To find the shear strain between [0001] and [1-100] that gives Zr3N2 (R-3c) a mean nearest-neighbour distance of 2.2563 Å within 0.0007 Å, I ran PET-OMat-S calculations in UPET 0.3.1. The available settings for runs are 0, +1.2, +2.4 and +3.6 %, and no others.

I started at 0 %, which gives 2.2662 Å. With the first run at the limit of the range giving a value that was too high, every remaining setting lies on one side of it. Next in line was +2.4 %, which gave 2.2563 Å. The result is within the tolerance. The search is finished after two runs.